We want the pressure at which HfC (rock salt) has an electron mean free path at 300 K of 25.68 nm, give or take 0.30 nm. To find it we run PBEsol calculations with the unnamed code. Keep in mind, though, that runs are possible at 0, 4, 8 and 16 GPa and nowhere in between.

First we try 0 GPa. That gives 24.22 nm. An extreme setting was tried first, and its value is too low. The search therefore moves to the remaining side, starting with 8 GPa, which yields 26.98 nm. Following a straight line through the last two results lands us near 4.2 GPa. Running at the closest setting, 4 GPa, we get 25.59 nm. That is within the tolerance of the target, so the search stops here.